Tuning the volume per atom of Li3Hg (Fm-3m) through the share of Hg replaced by Ag

We want the volume per atom of Li3Hg (Fm-3m) to equal 17.54 Å³, within 0.03 Å³. The setting we vary is the share of Hg replaced by Ag. Each run is a SevenNet-l3i5 calculation in SevenNet. Keep in mind that only a few settings are available. They are 0, 25, 50, 75 and 100 %.

Let us start with 75 %. The result is 17.21 Å³.

The target is higher than this. With only one run, the direction is unknown. So we also calculate at 50 %, which yields 17.37 Å³.

Draw a straight line through the last two runs. It reaches the target at about 23 %. The nearest available setting is 25 %, which gives 17.53 Å³.

The result at 25 % is 17.53 Å³. That lies within the tolerance. The search ends here.